### Tuning the volume per atom of PbTe (rock salt) by share of Te replaced by Se

This entry seeks the share of Te replaced by Se at which PbTe (rock salt) has a volume per atom of 32.7 Å³. A deviation of 0.3 Å³ is accepted. The runs use PET-MAD-S 1.6 in UPET. The permitted settings are 0, 25, 50, 75 and 100 %. Runs at other settings are not possible.

The first run, at 25 %, gives 33.8 Å³. This is too high. One run does not show which way to go. A second run at 75 % gives 31.1 Å³. The last two runs define a straight line. It meets the target at about 45 %. At 50 %, the nearest setting, the value is 32.5 Å³. The tolerance is met. The search is complete after three runs.